To find a crystal with an effective electron mass of 0.220 mₑ (within 0.010 mₑ) among 10 crystals of space group Cm, I ran GLLB-SC calculations in GPAW, one candidate after another. For the geometries, I used structures that had been relaxed with PBEsol beforehand.

Earlier calculations already give us the minimum direct gap for every candidate, listed here:

| candidate | minimum direct gap (eV) |
|---|---|
| Mg5HgTe5S | 2.61 |
| In2SiGeO7 | 4.99 |
| Zn3Cd3Te5S | 1.35 |
| ZrWMoO8 | 5.07 |
| Mg3CdO4 | 3.58 |
| Zn2SO | 2.70 |
| Cd5HgTe5S | 0.98 |
| MgZn2CdSe4 | 2.42 |
| Al3GaSb3As | 1.05 |
| Zn5HgTe5S | 1.11 |

Within crystals of space group Cm, earlier results point to a larger effective electron mass for those with a larger minimum direct gap in most cases, so I used that as a guide. First up was Zn5HgTe5S, at 0.119 mₑ. With the result too low, I turned to Zn3Cd3Te5S, which has a larger minimum direct gap (1.35 eV), and obtained 0.114 mₑ. The result for Zn3Cd3Te5S moved away from the target, against the rule of thumb, so the minimum direct gap is clearly not all that counts. With the result too low, I turned to MgZn2CdSe4, which has a larger minimum direct gap (2.42 eV), and obtained 0.144 mₑ. Too low, so I moved to a crystal with a larger minimum direct gap, namely Zn2SO (2.70 eV), which gave 0.214 mₑ. This crystal fits the target, so no further candidates needed checking.